Question: which of 8 crystals that contain aluminium has a band gap of 0.766 eV, within 0.100 eV? The band gap is calculated with PBEsol in VASP 6.6.1, one candidate at a time.

Each candidate is listed with its mean atomic mass, which is already known.

| candidate | mean atomic mass (u) |
|---|---|
| TaNbAl2O8 (Pnc2) | 38 |
| LiZrAlPd (F-43m) | 58 |
| AlGa3PN3 (Cm) | 39 |
| ZnAl2SnN4 (Pm) | 37 |
| AlIn3O6 (Pm) | 47 |
| MgAl2O4 (R3m) | 20 |
| AlGaRu2 (Heusler) | 75 |
| GaAlSb2 (F-43m) | 85 |

In earlier results for crystals that contain aluminium, mean atomic mass and band gap mostly move in opposite directions, with a higher mean atomic mass corresponding to a smaller band gap. Candidates are chosen accordingly. The first candidate is AlGa3PN3. Its band gap comes out as 0.000 eV. Below target, so the next choice is ZnAl2SnN4, with a lower mean atomic mass of 37 u. It yields 0.781 eV. This crystal satisfies the tolerance for the target value 0.766 eV, which ends the search after two runs.